The goal here is to find, among 10 crystals that contain hafnium, a crystal with an entropy at 298 K of 34.31 J/(K·mol of atoms), within 0.60 J/(K·mol of atoms). Each candidate is calculated separately with PET-OMAD-S in UPET 0.3.1. The table below lists the mean atomic mass of each candidate, which is already known.

| candidate | structure | mean atomic mass (u) |
|---|---|---|
| Ba2HfO4 | I4/mmm | 74 |
| ZrHf2C3 | P-3m1 | 81 |
| HfTa3C4 | Pm-3m | 96 |
| HfMoC2 | P-3m1 | 75 |
| HfTiN2 | P4/mmm | 64 |
| HfNiSn | half-Heusler | 119 |
| HfO2 | I4_1/amd | 70 |
| HfMo2 | cubic Laves | 123 |
| HfZnCu2 | Heusler | 93 |
| Hf2TiC3 | P-3m1 | 73 |

In earlier results for crystals that contain hafnium, the mean atomic mass and the entropy at 298 K mostly rise together, so a higher mean atomic mass points to a higher entropy at 298 K. This guides the choice.

We begin with Hf2TiC3. Its entropy at 298 K comes out as 17.96 J/(K·mol of atoms).

Too low. The next choice is HfNiSn, with a higher mean atomic mass of 119 u, and it yields 34.03 J/(K·mol of atoms).

With a result this close to 34.31 J/(K·mol of atoms), this crystal is the answer, found after two runs.